### SrW2O6 (C2/m): which thickness of a film with (010) faces gave the electron affinity we were after

The question was at which thickness of a film with (010) faces the electron affinity of SrW2O6 (C2/m) would reach 4.211 eV, within 0.050 eV, and we answered it with r2SCAN+rVV10 calculations in the unnamed plane-wave code. Only the settings 4.4, 8.8, 13.2 and 17.6 Å are admissible for the calculations.

We opened with a run at 17.6 Å. It returned 4.616 eV. That first run, at the outermost setting, gave a value that was too high. Nothing lay past it, so we went the other way to 13.2 Å, and the result was 4.568 eV.

The last change helped but fell short, so the next run went further, at 8.8 Å, and gave 4.235 eV. That fell inside the tolerance, and we were done after three runs.